Which of 10 crystals of four elements has an effective electron mass of 0.495 mₑ within 0.030 mₑ? Candidates are calculated one at a time with LDA in CP2K 2026.2.

Candidate band gaps from earlier calculations are tabulated below.

| candidate | structure | band gap (eV) |
|---|---|---|
| AlInTeSe | P3m1 | 0.36 |
| Al2GaInSb4 | Cm | 0.47 |
| Mg2SiSnN4 | I-4 | 2.56 |
| AlGa2BN4 | R3m | 2.88 |
| YAl2GaN4 | C2/m | 1.72 |
| Zn6Te2Se3S | P3m1 | 0.33 |
| Sc2SnPbO6 | R3 | 2.22 |
| Cs2TiAg2Te4 | P4_2/mcm | 0.81 |
| Sc2GaAsN4 | Pm | 1.23 |
| SbAsTe2S | R3m | 0.36 |

Among crystals of four elements, band gap and effective electron mass mostly rise together in earlier results: a larger band gap goes with a larger effective electron mass. The search uses this.

1. The search starts with Sc2SnPbO6, which gives 0.731 mₑ.
2. The last value is too high. Moving to a smaller band gap, the next candidate is Sc2GaAsN4, with 1.23 eV. It gives 0.474 mₑ.

This crystal meets the target of 0.495 mₑ within tolerance. The search ends after two runs.